Question: which of 10 crystals that contain arsenic has a minimum direct gap of 2.27 eV, within 0.08 eV? The minimum direct gap is calculated with AK13 in VASP, one candidate at a time. The geometries used here were relaxed with r2SCAN beforehand. Below, the mean atomic mass of each candidate, known in advance.

```
candidate	mean atomic mass (u)
MgGeAsP (I2_12_12_1)	50.71
BaAs (P-6m2)	106.13
AlIn2Sb2As (P3m1)	95.84
AlGa2As2P (Imm2)	57.87
AlAs (zinc blende)	50.95
Ga2SbAs2P (Imm2)	73.67
Al7Sb2As2P3 (R3m)	48.23
Ga7Sb2As2P3 (R3m)	69.60
B7Sb2As2P3 (R3m)	40.14
ScAsO4 (Cmmm)	30.65
```

Earlier results for crystals that contain arsenic show that a higher mean atomic mass mostly goes with a smaller minimum direct gap, which guides the choice. Starting with AlAs, the calculated minimum direct gap is 3.41 eV. This is too high. The next candidate should have a higher mean atomic mass. Ga2SbAs2P, at 73.67 u, gives 0.70 eV. The linear estimate from the last two results is a mean atomic mass of about 60.51 u. The closest remaining candidate is AlGa2As2P, at 57.87 u: 2.31 eV. This crystal is the one the search was looking for.